Candidates: 11 crystals that contain magnesium. The Debye temperature of each is calculated in turn with PET-OMAD-S in UPET 0.3.1 until one reaches 416.2 K within 20.0 K. The mean atomic mass of each candidate is already known and is listed below.

| candidate | mean atomic mass (u) |
|---|---|
| BaMg2N2 (P2/m) | 43 |
| Mg3CdTe4 (Pm) | 87 |
| MgZnCd2Te4 (Pm) | 103 |
| MgPd3 (Cu3Au type) | 86 |
| Mg2Cd3Ag3 (P-6m2) | 89 |
| MgGeO2 (R-3m) | 32 |
| MgPtSb (half-Heusler) | 114 |
| Mg8SiGe3 (Pm-3m) | 37 |
| MgCd4Te3Se2 (Imm2) | 101 |
| MgCdGe2O6 (Pmn2_1) | 38 |
| Mg2SiGeSe6 (R3) | 62 |

Among crystals that contain magnesium, mean atomic mass and Debye temperature mostly move in opposite directions in earlier results: a higher mean atomic mass goes with a lower Debye temperature. The search uses this.

The search starts with Mg3CdTe4, which gives 171.3 K.

Since the value falls short of the target, BaMg2N2 is chosen next for its lower mean atomic mass of 43 u. Result: 409.1 K.

This crystal is the one sought. The search is complete.